**The ionisation energy of films that contain phosphorus and the search for a specified value**

The question addressed is which of 8 films that contain phosphorus reaches an ionisation energy of 3.75 eV, within 0.08 eV. The ionisation energy is obtained candidate by candidate from optB88-vdW calculations in CP2K 2026.2. The calculations were performed on structures that had been relaxed with PBE beforehand.

Values of the band gap from earlier calculations are listed below for all candidates.

\begin{tabular}{lrrr}
\hline
candidate & crystal structure & film & band gap (eV) \\
\hline
Sr2ZnCdP2F2(100) & – & 8 Å, Cd at the surface & 0.428 \\
SrZnPF(100) & – & 8 Å, Zn at the surface & 1.201 \\
Ga2PN(11-20) & R3m & 5.3 Å & 0.618 \\
B6P(0001) & R-3m & 7.9 Å & 1.216 \\
Sr2MgZnP2F2(100) & – & 8 Å, Mg at the surface & 0.719 \\
B2PN(11-20) & R3m & 5.8 Å & 1.297 \\
Al3As2P(11-20) & P3m1 & 8.0 Å & 1.373 \\
K3GaP2(110) & C2/c & 14.6 Å & 0.996 \\
\hline
\end{tabular}

Among films that contain phosphorus, a larger band gap has in earlier results mostly gone with a higher ionisation energy, and the selection is guided accordingly. For Ga2PN(11-20), the first candidate, the ionisation energy comes out as 5.43 eV. Since the result is too high, the search moves to a smaller band gap. The candidate Sr2ZnCdP2F2(100), whose band gap is 0.428 eV, gives 3.73 eV. Accordingly, this is the crystal sought, and the search is concluded.